Task: find the pressure at which the lattice parameter c of GaInSeS (P3m1) reaches 15.847 Å, within 0.040 Å. Calculations with PBE+D3(BJ) in GPAW answer this. Only the following settings are available for runs: 0, 1, 2, 3 and 4 GPa.

The first run, at 0 GPa, gives 16.109 Å. The value is too high. Since pressure usually shortens the lattice parameters, the next run uses 2 GPa, which gives 15.654 Å. The last two runs, joined by a straight line, meet the target at roughly 1.2 GPa. The next run is at 1 GPa: 15.840 Å. The target is met within the tolerance, which ends the search.